### Which pressure gives Zr2SiGeO8 (R3m) the wanted volume per atom

The target was a volume per atom of 24.5 Å³ for Zr2SiGeO8 (R3m), within 0.1 Å³, reached by varying the pressure. The calculations used PET-OMat-S in UPET 0.3.1. Runs were possible only at 0, 1.5, 3 and 6 GPa.

The first run, at 0 GPa, gave 24.9 Å³. The value so far was too high. Since pressure lowers the volume per atom, the next run used 3 GPa, which gave 24.2 Å³. The last two results, joined by a straight line, pointed to about 1.7 GPa. The nearest setting was 1.5 GPa, which gave 24.5 Å³. As this lay within the tolerance, the search stopped here, having used three runs.